## Looking through crystals of three elements for the right minimum direct gap

We had 10 crystals of three elements and wanted one with a minimum direct gap of 5.771 eV, give or take 0.200 eV. Each candidate took its own HSEsol calculation in VASP 6.6.1, one after the other. All the crystal structures had been relaxed beforehand with PBEsol, and those were the structures the calculations used.

The table below gave the mean atomic mass of each candidate, known before the search started.

\begin{tabular}{lr}
\hline
candidate & mean atomic mass (u) \\
\hline
Na2CrO4 (Cmcm) & 23.14 \\
Ga3Sb2As (Imm2) & 87.94 \\
HfPtGe (half-Heusler) & 148.73 \\
CaSb2O6 (P-31m) & 42.18 \\
Na2Si2O5 (I4\_1/a) & 20.24 \\
TiSi2C3 (I-4m2) & 23.34 \\
Cs2SnCl6 (Fm-3m) & 66.36 \\
HgCdTe2 (P-4m2) & 142.05 \\
Cs2PdBr6 (Fm-3m) & 94.63 \\
Ga3AsP2 (I-4m2) & 57.67 \\
\hline
\end{tabular}

For crystals of three elements, earlier results suggested that when the mean atomic mass was higher, the minimum direct gap was mostly smaller. That steered the choice.

Our first calculation was for Cs2PdBr6 and gave a minimum direct gap of 1.572 eV. With the result below the target, we chose Na2Si2O5, which had a lower mean atomic mass at 20.24 u, and got 5.788 eV. That matched 5.771 eV, which made this the crystal we had been after.